**Searching over the share of S replaced by Se for a wanted lattice parameter b of WMoTe2S2 (single layer)**

Here we search for the share of S replaced by Se that gives WMoTe2S2 (single layer) a lattice parameter b of 5.9011 Å, to within 0.0060 Å. The calculations are done with Stillinger-Weber, using LAMMPS 22 Jul 2025. We cannot choose any setting we like here. The only ones we can run are 0, 25, 50, 75 and 100 %.

Our first calculation is at 0 %, and the result is 5.8187 Å. A value that is too low at an extreme setting narrows the search a good deal: only the settings on one side are left. Following this, we move on to 50 %. The calculation gives 5.8833 Å.

The last two runs define a straight line, and that line reaches the target near 64 %. The closest setting on offer is 75 %. It gives 5.9113 Å. The search ends without a matching setting. The target of 5.9011 Å lies between the results for 50 % and 75 %, which are neighbouring settings, but neither result is within the tolerance. The closer of the two is 75 %, with 5.9113 Å. A straight line between the two results would reach the target at about 66 %.

It helps to see all the runs side by side, so they are summarized below in the order in which they were done.

```
share replaced (%),b (Å)
0,5.8187
50,5.8833
75,5.9113
```